The aim was to find the biaxial strain in the (0001) plane at which the mean nearest-neighbour distance of Sb2Te2S (R3m) reached 2.8901 Å, within 0.0007 Å. This was answered with LDA calculations in CP2K 2026.2. No runs were possible between or beyond the listed settings, which were -0.5, 0, +0.5 and +1 %.

At +0.5 %, the first run gave 2.9000 Å. The value so far was too high. Since stretching a crystal usually moves its atoms apart, the next run used 0 %, which gave 2.8949 Å. From the last two runs, a linear estimate pointed to about -0.47 %. At -0.5 %, the nearest setting available, the result was 2.8901 Å. The result fell within the tolerance, and no further runs were needed.

All runs described above are listed below in the order in which they were made.

\begin{tabular}{lr}
\hline
strain (\%) & mean nearest-neighbour distance (Å) \\
\hline
0.5 & 2.9000 \\
0 & 2.8949 \\
-0.5 & 2.8901 \\
\hline
\end{tabular}